For Sr2Hf2TeO5 (I422), the pressure required for a volume per atom of 15.9 Å³ within 0.1 Å³ is located by successive PBEsol runs in VASP 6.6.1. Calculations are available only at the following settings: 0, 2, 4 and 6 GPa.

The first setting, 0 GPa, yields 16.4 Å³. It is known that pressure lowers the volume per atom. As the value so far is too high, the search moves to 4 GPa, which gives 15.9 Å³. This agrees with the target within the tolerance. The search ends after two runs.